# Finding the biaxial strain in the (0001) plane that gives WSeS (P-3m1) a chosen density

Let me now determine at which biaxial strain in the (0001) plane the density of WSeS (P-3m1) equals 8.563 g/cm³ to within 0.030 g/cm³. I calculate it with PBE+D3(BJ), running GPAW. Runs are possible at -1.5, 0, +1.5 and +3 %, and at no other settings.

The first run, at +3 %, gives 8.369 g/cm³. I have a value that is too low. Because stretching a crystal usually lowers its density, the next setting to try is 0 %, and it yields 8.787 g/cm³. The linear estimate from the last two runs is about +1.6 %. The nearest setting I can use is +1.5 %, and there I obtain 8.574 g/cm³. That meets the target 8.563 g/cm³ within the tolerance, and I stop.